To find the strain along [0001] under uniaxial stress that brings the volume per atom of LiCrO2 (R-3m) to 8.74 Å³ within 0.01 Å³, a series of rigid-ion Morse calculations was run in LAMMPS. Calculations are, however, available only at -1.6, -0.8, 0, +0.8 and +1.6 %, so the answer must be drawn from these settings alone.

A first calculation at +0.8 % produces 8.84 Å³.

Because stretching a crystal usually gives it more volume, a value that is too high indicates which side of the range to explore. The next run, at -0.8 %, yields 8.75 Å³. The result lies within the tolerance, so no further runs are needed.